At which share of Sc replaced by Al does the lattice parameter b of Sc5InN6 (C2/m) reach 4.4425 Å, within 0.0200 Å? This is answered with PBEsol calculations in VASP. Runs are available only at 0, 40, 60, 80 and 100 %.

Run 1 at 60 % yields 4.3434 Å. Since the value is too low and a single run gives no direction, the next run is at 80 %. Result: 4.3183 Å.

Moving the other way, to 0 %, gives 4.5010 Å. From a straight line through the two latest results, the target is expected near 26 %. At 40 %, the nearest setting available, the result is 4.4498 Å. This meets the target. Result: 40 %, 4.4498 Å, after four runs.